Which of 8 crystals that contain aluminium has a maximum zone-centre phonon frequency without LO shift of 809.28 cm⁻¹, within 20.00 cm⁻¹? Calculations with MACE-MPA-0 in MACE 0.3.16 are run for one candidate at a time.

The following table gives the known mean atomic mass of each candidate.

```
candidate,structure,mean atomic mass (u)
Ti4AlCdC2,P-6m2,44.4
La2TiAl3O9,Cmmm,36.7
CaHfAl2O6,P4/mmm,36.9
Al7Pt,Pmmm,48.0
Al2GaIn3Sb6,P-4m2,99.9
La2YAl3O9,Cmmm,39.4
GaAl3N4,P3m1,25.8
AlGaW6,Pm-3,150.0
```

Earlier work on crystals that contain aluminium links the mean atomic mass to the maximum zone-centre phonon frequency without LO shift inversely. Where the mean atomic mass is higher, the maximum zone-centre phonon frequency without LO shift mostly falls. This guides the selection.

The first candidate is La2YAl3O9. Its maximum zone-centre phonon frequency without LO shift comes out as 733.39 cm⁻¹. The target lies above this value. The next crystal should have a lower mean atomic mass, and GaAl3N4, at 25.8 u, is chosen. Its result is 823.08 cm⁻¹. With this result the sought crystal is found. The search is complete.